This search looked for the strain along [11-20] under uniaxial stress at which IrRu5 (R32) had a density of 14.596 g/cm³, within 0.010 g/cm³. All runs used PBEsol in VASP. Runs could be carried out only at -3, -2, -1 and 0 %.

Starting at 0 %, the calculation returned 14.371 g/cm³.

So far the value had been too low. It is established that stretching a crystal usually lowers its density, so -1 % was chosen for the next run, and it gave 14.446 g/cm³.

A straight line through the last two runs reached the target at about -3.0 %. The nearest available setting was -3 %, which gave 14.592 g/cm³.

This was within the tolerance, and the search ended there.

The following table records every run, in the sequence in which it was done.

| strain (%) | density (g/cm³) |
|---|---|
| 0 | 14.371 |
| -1 | 14.446 |
| -3 | 14.592 |